**Search among crystals of space group P-6m2 that contain molybdenum for a crystal with a given elastic constant C44**

Aim: a crystal among 12 crystals of space group P-6m2 that contain molybdenum with an elastic constant C44 of 55.37 GPa, within 5.00 GPa. Method: MACE-MPA-0 in MACE, one candidate at a time.

Known values of the formation energy, from earlier calculations, for each candidate:

```
candidate	formation energy (eV/atom)
Co4WMo3	0.226
HfMo2N3	-0.662
Fe3Mo3Sn2	0.170
Ni4WMo3	0.148
Ni6WMo	-0.056
RuMoCN	0.206
CoRu2Mo	0.111
VCo2MoP4	-0.633
TaNb2MoP4	-0.881
MnMoCS	-0.171
W2Mo3N5	-0.347
Mo2AsP	-0.448
```

Guide for the search: among crystals of space group P-6m2 that contain molybdenum, earlier results show that a higher formation energy mostly comes with a lower elastic constant C44.

My first calculation is for Mo2AsP. It gives 142.34 GPa. With the result above the target, I go to a higher formation energy and calculate Ni4WMo3 (0.148 eV/atom). It gives 54.33 GPa. The result is close enough to 55.37 GPa, so this crystal is my answer.